At which share of Cl replaced by Br does the band gap of NaCl (rock salt) reach 4.57 eV, within 0.05 eV? Answered by PBE calculations in CP2K 2026.2. Settings other than 0, 25, 50, 75 and 100 % cannot be run.

Run 1, at 75 %, gives 4.12 eV. The result is too low. To find the direction, a run at 100 % follows: 3.92 eV. By a linear estimate the target lies at about 19 %. Next run at 25 %, the nearest setting: 4.58 eV. This is within tolerance, and the search ends after three runs.

The table lists each run in sequence.

```
share replaced (%)	band gap (eV)
75	4.12
100	3.92
25	4.58
```